Among 12 crystals that contain titanium, one is sought whose heat capacity at 300 K equals 24.2 J/(K·mol of atoms) to within 0.2 J/(K·mol of atoms). Candidates are calculated one by one with PET-OMAD-S in UPET 0.3.1. Earlier calculations provide the following mean nearest-neighbour distance for the candidates.

<table>
<tr><th>candidate</th><th>structure</th><th>mean nearest-neighbour distance (Å)</th></tr>
<tr><td>Ti2NbCN2</td><td>I4mm</td><td>2.0980</td></tr>
<tr><td>TiCd2SnO6</td><td>R3</td><td>2.0221</td></tr>
<tr><td>TiNiGe</td><td>half-Heusler</td><td>2.4221</td></tr>
<tr><td>Hf2TiB6</td><td>R-3m</td><td>1.9937</td></tr>
<tr><td>ZrTi2C3</td><td>Immm</td><td>2.1753</td></tr>
<tr><td>TiOs</td><td>CsCl type</td><td>2.6507</td></tr>
<tr><td>ZrTiO4</td><td>I4_1/amd</td><td>1.8473</td></tr>
<tr><td>TiPtSi</td><td>Pnma</td><td>2.4608</td></tr>
<tr><td>PbTiO3</td><td>P4mm</td><td>1.9951</td></tr>
<tr><td>TiAlAu2</td><td>Heusler</td><td>2.7596</td></tr>
<tr><td>TiAlPd2</td><td>Heusler</td><td>2.6752</td></tr>
<tr><td>ZrTiN2</td><td>R-3m</td><td>2.1665</td></tr>
</table>

Among crystals that contain titanium, a larger mean nearest-neighbour distance has mostly gone with a higher heat capacity at 300 K in earlier results. The choice of candidates follows this.

1. ZrTi2C3 is calculated first and gives a heat capacity at 300 K of 18.2 J/(K·mol of atoms).
2. Since the value is too low, the search moves to a larger mean nearest-neighbour distance. TiAlAu2, with 2.7596 Å, gives 24.6 J/(K·mol of atoms).
3. Joining the last two results by a straight line gives a mean nearest-neighbour distance of about 2.7231 Å for the target. TiAlPd2, whose mean nearest-neighbour distance is 2.6752 Å, is the nearest remaining choice and gives 24.3 J/(K·mol of atoms).

This crystal fulfils the condition. The search ends after three runs.